The aim of this search is to identify, among 10 crystals of space group Pmm2 that contain nitrogen, one whose density of states near the Fermi level equals 0.6 states/eV per atom to within 0.1 states/eV per atom. Each candidate was calculated individually with VASP at the r2SCAN+rVV10 level.

For reference, the values of volume per atom obtained in earlier calculations are summarised below for all candidates.

```json
[
  {"candidate": "BaPbNCl", "volume per atom (Å³)": 26.68},
  {"candidate": "La2WMoN6", "volume per atom (Å³)": 13.25},
  {"candidate": "WMoN2", "volume per atom (Å³)": 10.15},
  {"candidate": "Zr2TaNbN4", "volume per atom (Å³)": 11.31},
  {"candidate": "HfMoN2", "volume per atom (Å³)": 10.80},
  {"candidate": "InBPN", "volume per atom (Å³)": 17.71},
  {"candidate": "In2B2AsN3", "volume per atom (Å³)": 13.26},
  {"candidate": "Hf2TaNbN4", "volume per atom (Å³)": 11.06},
  {"candidate": "NbMoN2", "volume per atom (Å³)": 10.53},
  {"candidate": "CrMoN2", "volume per atom (Å³)": 9.06}
]
```

For crystals of space group Pmm2 that contain nitrogen, earlier calculations indicate that the density of states near the Fermi level is mostly lower where the volume per atom is larger. This relation informed the order in which candidates were examined. The calculation for NbMoN2, the first candidate, gives 0.4 states/eV per atom. Since the result is too low, a candidate with a smaller volume per atom was selected, namely CrMoN2 (9.06 Å³), which gives 0.6 states/eV per atom. Its value matches the target of 0.6 states/eV per atom within the tolerance, so this is the crystal being looked for.